Searching crystals that contain zirconium for a target density

This page records a search among 15 crystals that contain zirconium for a density of 5.8 g/cm³ (tolerance 0.2 g/cm³). Calculations were done one by one with PBEsol in VASP.

Known mean atomic mass of the candidates:

```
candidate,structure,mean atomic mass (u)
ZrGeO4,P2_1/m,37.98
SrZrSnPbO6,P4/mmm,60.07
ZrTiO4,I4_1/amd,33.85
ZrIrAs,half-Heusler,119.46
Zr2CdHgS6,R32,68.78
Zr3HfSi6Ge2,C2,63.83
ZrTi2MoN4,P4/mmm,42.37
Zr2Ti3N5,C2/m,39.61
Zr5Nb,Pmm2,91.50
ZrNb3N4,R-3m,53.25
SrZr2PbO6,I-42m,57.33
ZrTiSi2,Cmmm,48.82
ZrTa2,cubic Laves,151.04
Sr2ZrTiO6,Fm-3m,41.03
ZrTiMoN3,Imm2,46.18
```

Earlier results for crystals that contain zirconium show that those with a higher mean atomic mass mostly have a higher density. I used this to guide the choice.

First candidate: Zr2Ti3N5, with 6.3 g/cm³.

Since the result is above the target, I picked ZrTiO4, with a lower mean atomic mass of 33.85 u. Its result is 4.6 g/cm³.

Below the target, so I went to a higher mean atomic mass. ZrGeO4 (37.98 u) gives 5.5 g/cm³.

After three runs, the search ends without a match. Going by the results so far and the rule I used to pick candidates, the crystal I am after should have a mean atomic mass between 37.98 u and 39.61 u, but none of the untried candidates falls in that range. The closest I got was ZrGeO4, at 5.5 g/cm³.